Which of 11 crystals of four elements has a density of 5.608 g/cm³, within 0.100 g/cm³? We calculate the density with SevenNet-l3i5 in SevenNet 0.13.0, one candidate at a time. Each candidate comes with a known mean atomic mass, as listed below:

| candidate | structure | mean atomic mass (u) |
|---|---|---|
| TiTa2Si4Ge2 | C222 | 74 |
| Sr2MgWO6 | I4/m | 48 |
| Sr2TiSnO6 | P4/mcc | 44 |
| MgZn2SiO5 | P4/nmm | 29 |
| Ca3TiAs2C | P-6m2 | 47 |
| Ca2TiVO6 | P4/mmm | 27 |
| MnAlCoCu | P4mm | 51 |
| AlTlCdTe4 | I-4 | 122 |
| NaNb2AgO6 | R3 | 41 |
| Si2GeSnO8 | Pm | 31 |
| Li2Al3AgO6 | C2/m | 25 |

Earlier results for crystals of four elements guide the search. In these crystals, the density is mostly higher when the mean atomic mass is higher. We begin with MgZn2SiO5 and obtain 4.447 g/cm³. This is too low, so the next candidate has a higher mean atomic mass: MnAlCoCu, with 51 u. It gives 6.942 g/cm³. Joining the last two results by a straight line, we expect the target at a mean atomic mass of about 39 u. NaNb2AgO6, at 41 u, lies nearest and gives 5.383 g/cm³. From a straight line through the last two results, the target corresponds to a mean atomic mass of about 42 u. Of the crystals left, Sr2TiSnO6 (44 u) fits best and returns 5.591 g/cm³. The search ends with Sr2TiSnO6, whose value of 5.591 g/cm³ meets the target. In total it needs four runs.